At which strain along [0001] under uniaxial stress does the uniaxial stress of Si5Ge4C (R3m) reach 1.7 GPa? We allow a tolerance of 0.4 GPa and find the answer with PBEsol calculations in SIESTA 5.4.2. To answer this, we work with a short list of settings: -2, -1, +1 and +2 %. No other settings can be used for the runs.

As a starting point we choose −2 %, and the calculation gives −3.8 GPa.

At this point the result is too low. Here a basic fact helps us: more stretching needs more tensile stress. Following it, we choose −1 % for the next run and obtain −1.9 GPa.

A straight line through the last two runs reaches the target at about +0.9 %. The nearest setting available is +1 %, and it gives 1.9 GPa.

That result lies within the tolerance, and we can stop here. The search took three runs.